# Crystals that contain barium: selection by elastic constant C13

Among 15 crystals that contain barium, a crystal is sought whose elastic constant C13 is 18.8 GPa, within 3.0 GPa. Each candidate is calculated in turn with rigid-ion Morse, using LAMMPS.

Values of volume per atom from prior calculations are available for all candidates:

```
candidate   structure  volume per atom (Å³)
Ba3TiSn2O9     P4/mmm                13.643
Ba2TiSnO6      P4/mmm                13.415
BaCaSn2O6      P4/mmm                13.484
BaSr2Zr3O9      P-3m1                14.514
BaCaTiO4         I4mm                13.956
Ba3Zr2TiO9     P4/mmm                14.167
Ba3SnO5        I4/mcm                18.691
BaCaSn2O6        P4mm                13.524
Ba2SnO4        I4/mmm                16.361
BaSrZr2O6      P4/mmm                14.577
BaSi3GeO9       P-6c2                13.361
Ba4SrO5          I4/m                20.043
Ba2ZrO4        I4/mmm                17.039
Ba6SiSnO10      I-42m                17.938
Ba2CaTi3O9     P4/mmm                12.353
```

Within crystals that contain barium, earlier data show that crystals with a larger volume per atom mostly have a lower elastic constant C13. This is used to direct the search.

For the first candidate, Ba6SiSnO10, the elastic constant C13 is found to be 44.3 GPa.

This is too high, so a crystal with a larger volume per atom is taken next: Ba4SrO5, whose volume per atom is 20.043 Å³. It gives 18.8 GPa.

This lies within the tolerance of the target, and the crystal is the one looked for. The search ends after two runs.